The task: among 12 crystals that contain rhodium, find one whose mean nearest-neighbour distance is 2.513 Å, within 0.007 Å. We run LDA in VASP for one crystal at a time. For each candidate we already know the mean atomic mass. The table lists it.

| candidate | mean atomic mass (u) |
|---|---|
| CoRh (Pmmn) | 81 |
| Na4HgRh2Si (R3m) | 66 |
| Rh2W (Cmcm) | 130 |
| Al8Cu3Rh (C2) | 42 |
| RhIr3O8 (Cmmm) | 67 |
| RhRu5 (P-6m2) | 101 |
| CoRh (CsCl type) | 81 |
| FeRh (Cmmm) | 79 |
| Ni2CuRh (Cmmm) | 71 |
| In3Rh2 (P-3m1) | 110 |
| RhSb3 (Im-3) | 117 |
| Fe2Ni2Pd3Rh (Pmmm) | 81 |

Earlier results for crystals that contain rhodium link the two properties: a higher mean atomic mass mostly comes with a larger mean nearest-neighbour distance. This holds for crystals that contain rhodium, and we use it to guide the choice.

1. We begin with In3Rh2 and get 2.687 Å.
2. This is too high, so we go to a crystal with a lower mean atomic mass. That is CoRh (Pmmn), with 81 u. Its result is 2.513 Å.

So the search ends here, after two runs. This is the crystal we wanted.